# On the biaxial strain in the (0001) plane required for a prescribed minimum direct gap of GaAlAs2 (R3m)

For GaAlAs2 (R3m), the biaxial strain in the (0001) plane is sought that yields a minimum direct gap of 0.72 eV, with a tolerance of 0.03 eV. Answers are obtained from r2SCAN calculations carried out with GPAW. The crystal structures were relaxed beforehand with PBE. The set of settings at which runs were possible comprises -1, 0, +1 and +2 % and no others.

An initial calculation at 0 % yields 1.15 eV. This value is too high, and since a single run does not indicate the direction of change, a second run is made at +2 %. It gives 0.72 eV. The result agrees with the target of 0.72 eV within the tolerance, which concludes the search.